Finding the strain along [0001] under uniaxial stress that gives RbLi4La (P6/mmm) a target volume per atom

Problem: find the strain along [0001] under uniaxial stress for which the volume per atom of RbLi4La (P6/mmm) is 34.22 Å³, within 0.03 Å³. Method: calculations with PBEsol, carried out in SIESTA. The available settings are -3, -2, -1 and 0 %, and no other values can be run.

A first run is made at 0 %, and it gives 34.46 Å³. It is known that stretching a crystal usually gives it more volume. Since the value so far is too high, this points the search toward -1 %, and that setting gives 34.23 Å³. This meets the target of 34.22 Å³ within the tolerance, and the search ends.